### Which of the crystals of space group Cmmm has the wanted volume per atom

The task is to pick from 9 crystals of space group Cmmm the one whose volume per atom is 13.2 Å³, to within 0.5 Å³. Each candidate in turn is calculated with PBE, using VASP. The mean atomic mass is already known for each candidate.

| candidate | mean atomic mass (u) |
|---|---|
| MnGeO4 | 31.9 |
| HfV3O8 | 38.3 |
| CoRu3Si8 | 48.9 |
| Al2TeO6 | 30.8 |
| Zn5Ni8B4 | 49.4 |
| Ag2PbPBr | 106.8 |
| TaWMo | 153.6 |
| TaW3O8 | 71.7 |
| Mg2InSn | 70.5 |

A guide for crystals of space group Cmmm: when the mean atomic mass is higher, the volume per atom is mostly larger. Earlier results show this.

1. First comes MnGeO4, with a result of 9.6 Å³.
2. That is too low. So we take a crystal with a higher mean atomic mass: CoRu3Si8, at 48.9 u. It gives 14.3 Å³.
3. The result exceeds the target, so a lower mean atomic mass is needed. HfV3O8 has 38.3 u and gives 10.6 Å³.

No crystal was found. Judging by the results and the search rule, the wanted mean atomic mass lies between 38.3 u and 48.9 u. Every untried candidate falls outside this window. The nearest value came from CoRu3Si8, with 14.3 Å³.